Search over biaxial strain in the (110) plane for a chosen mean nearest-neighbour distance of HgPbSe2 (P-4m2)

The target was a mean nearest-neighbour distance of 2.7674 Å for HgPbSe2 (P-4m2), within 0.0005 Å, reached by varying the biaxial strain in the (110) plane. The calculations used mBEEF in VASP. Runs were possible only at 0, +1, +2 and +3 %.

The search started at +1 %, which gave 2.7707 Å. The last value came out too high. As stretching a crystal usually moves its atoms apart, the appropriate side was clear, and 0 % produced 2.7672 Å. This met the target: at 0 % the result was 2.7672 Å, after two runs. Interpolating between runs, exactly 2.7674 Å would have been reached at about +0.06 %.